Our task is to find the pressure that brings the lattice parameter a of Ti4IrW3Si8 (Pm) to 5.959 Å, within 0.007 Å. Each trial is a calculation with PBEsol, run in VASP 6.6.1. The available settings are limited to 0, 4, 8 and 12 GPa. Other settings cannot be computed.

We start at 4 GPa. The result is 5.903 Å.

Here the result is too low. Since pressure usually shortens the lattice parameters, we can tell where to look rather than guess. The next run uses 0 GPa, and it yields 5.956 Å.

We are now within the tolerance, and the search is complete.